At which biaxial strain in the (001) plane does the density of YSc2InN4 (P2/m) reach 5.573 g/cm³, within 0.010 g/cm³? Calculations with LAK in VASP should answer this. Keep in mind that runs are restricted to 0, +0.75, +1.5 and +2.25 %.

The search begins at 0 %, with a result of 5.640 g/cm³.

So far the result is too high. We know that stretching a crystal usually lowers its density. That points to +0.75 %, which gives 5.575 g/cm³. That matches 5.573 g/cm³ within the tolerance, so no more runs are needed.